### Adjustment of strain along [001] under uniaxial stress to meet a Fermi velocity specification for VRh3 (Cu3Au type)

The task is to locate the strain along [001] under uniaxial stress at which VRh3 (Cu3Au type) reaches a Fermi velocity of 4.810 ×10⁵ m/s, with a tolerance of 0.006 ×10⁵ m/s. Calculations were done with LDA in VASP. Only the following settings can be checked: 0, +0.8, +1.6 and +2.4 %.

First, at 0 %: 4.938 ×10⁵ m/s. Run one was made at the end of the range and returned too high a value. That leaves settings on one side only. +0.8 % comes next and gives 4.913 ×10⁵ m/s. The trend is right but the step was too small, so +1.6 % was tried next, giving 4.871 ×10⁵ m/s. A straight line through the last two runs reaches the target at about +2.76 %. The nearest available setting is +2.4 %, which gives 4.810 ×10⁵ m/s. The result meets the target (4.810 ×10⁵ m/s) within tolerance. Search complete.